I look for a band gap of 2.475 eV, within 0.200 eV, among 13 crystals that contain silicon. The calculations are done with AM05 in SIESTA 5.4.2, one crystal at a time. The geometries used here come from an earlier relaxation with PBEsol, which is a different method.

The following table gives the mean atomic mass of the candidates, which is known beforehand.

\begin{tabular}{lr}
\hline
candidate & mean atomic mass (u) \\
\hline
ZnSiN2 (Pna2\_1) & 30.37 \\
SiC (Ama2) & 20.05 \\
Co2MoSi (Heusler) & 60.48 \\
Si3Pb3N8 (R3) & 58.42 \\
Si3N4 (P6\_3/m) & 20.04 \\
SiC (R3m) & 20.05 \\
CoNiW2Si2 (R-3m) & 90.25 \\
HfSiO4 (P2) & 45.10 \\
Si2Ge3C (Cm) & 47.68 \\
Si3N4 (P31c) & 20.04 \\
HfSi2GeO8 (Imm2) & 36.27 \\
Si2GeSnO8 (Imm2) & 31.29 \\
PdPt3Si2Ge2 (P1) & 111.64 \\
\hline
\end{tabular}

Earlier results tell me that, for crystals that contain silicon, the band gap mostly goes down when the mean atomic mass goes up. This guides which candidate I try next.

To begin, I calculate ZnSiN2 and obtain a band gap of 3.605 eV. Since the value lies above the target, I choose a crystal with a higher mean atomic mass. This is Si2Ge3C (47.68 u), which gives 0.000 eV. From a linear estimate based on the last two results, the target should lie near a mean atomic mass of 35.80 u. The closest remaining candidate is HfSi2GeO8 (36.27 u). It gives 2.512 eV. This is close enough to the target of 2.475 eV, so I stop here with this crystal after three runs.